Calculations in VASP 6.6.1 with r2SCAN are used here. They should find the share of Sn replaced by Ge at which Si3Sn3N8 (Pm) reaches a density of 4.6 g/cm³, within 0.1 g/cm³. Each run must use one of the listed settings. These are 0, 33.3, 66.7 and 100 %.

At 100 %, the first run gives 4.3 g/cm³.

The first run used the setting at one end of the range. Its result was too low. Only settings on one side remain, so 66.7 % comes next. It gives 4.6 g/cm³. That is close enough to 4.6 g/cm³. The search stops after two runs.